**Density across crystals that contain boron: locating a wanted value**

The task is to find which of 12 crystals that contain boron has a density of 3.476 g/cm³, within 0.200 g/cm³. The density is calculated for one candidate at a time with LDA in GPAW.

For every candidate, the mean atomic mass is known beforehand and given below.

```
candidate     structure  mean atomic mass (u)
BC2N             P222_1                 12.21
Ni4B3              C2/c                 38.17
MgB2             P6/mmm                 15.31
AlGaIn2B2As6         Cm                 66.46
AlBP2                Cm                 24.93
BN            rock salt                 12.41
LuB6              Pm-3m                 34.26
B6AsP2N3           P31m                 20.31
NiB                Pnma                 34.75
MgHfB2O6            R-3                 32.04
Mo2B             I4/mcm                 67.57
NaBSe2             P3m1                 47.94
```

In earlier results for crystals that contain boron, the density has mostly been higher where the mean atomic mass is higher, so the mean atomic mass serves as a guide for picking candidates.

For the first candidate, B6AsP2N3, the calculation gives 3.838 g/cm³. The result is above the target. We move to a crystal with a lower mean atomic mass, BN at 12.41 u, and obtain 3.989 g/cm³. The result for BN moved away from the target, against the rule of thumb, so the mean atomic mass is not all that counts. The search goes on. Since the value is too high, we pick BC2N, whose mean atomic mass is lower at 12.21 u. The calculation gives 3.560 g/cm³. Since this matches 3.476 g/cm³ within the tolerance, the search ends with this crystal.